Our goal here is a volume per atom of 26.96 Å³ for SiGeSn2 (P-4m2), within 0.10 Å³. We vary the pressure and calculate each setting with PBEsol in VASP. The runs are limited to 0, 1.5, 3, 4.5 and 6 GPa, and nothing in between.

The first run, at 0 GPa, gives 27.73 Å³. Right now we are too high. Here the physics helps: pressure lowers the volume per atom. That points us to 1.5 GPa, which gives 27.02 Å³. We now hit 26.96 Å³ within the tolerance, which finishes the search after two runs.